For Na2S (antifluorite), the pressure is changed until the lattice parameter a is 6.12 Å, within 0.02 Å. All runs are done with PBEsol in GPAW. Only the values 0, 2, 4 and 8 GPa can be sampled in the calculations.

A first run at 0 GPa yields 6.50 Å. The value is too high at this point. We moved to 2 GPa, since pressure usually shortens the lattice parameters. The new value is 6.38 Å. From a straight line through the last two points, the target lies at about 6.3 GPa. The run at 8 GPa gives 6.12 Å. This value is close enough to the target. The search is complete after three runs.